The search determines the strain along [001] under uniaxial stress at which the density of AlWMo2 (Ama2) reaches 11.063 g/cm³ to within 0.010 g/cm³, using r2SCAN calculations in VASP. Results are available solely for -2.4, -1.2, 0, +1.2 and +2.4 %.

The first run, at 0 %, gives 10.972 g/cm³. It is known that stretching a crystal usually lowers its density. As the value obtained so far is too low, -2.4 % is chosen next and yields 11.083 g/cm³. The target lies between the results at -2.4 % and 0 %, so -1.2 % is tried next, giving 11.028 g/cm³. The target of 11.063 g/cm³ falls between the results of the neighbouring settings -2.4 % and -1.2 %, and the search ends without a setting that meets it. Linear interpolation suggests about -2.0 %. Of the two, -2.4 % is closer, with 11.083 g/cm³.